# What strain along [100] under uniaxial stress gives InCuPt2 (P4/mmm) the wanted transverse strain

Question: at which strain along [100] under uniaxial stress does the transverse strain of InCuPt2 (P4/mmm) reach 0.597 %, within 0.080 %? I answer it with PET-OMat-S calculations in UPET 0.3.1. I can only run the calculations at -2, -1, +1 and +2 %.

First run at -1 %: 0.369 %. The value so far is too low. Since a crystal that is stretched in one direction usually shrinks across it, I moved to -2 %, which gives 0.763 %. I end the search without a match. 0.597 % lies between the results for -2 % and -1 %, which are neighbours, yet both miss by more than the tolerance. -2 % comes nearest with 0.763 %. Interpolating linearly between them, I would expect 0.597 % at about -1.6 %.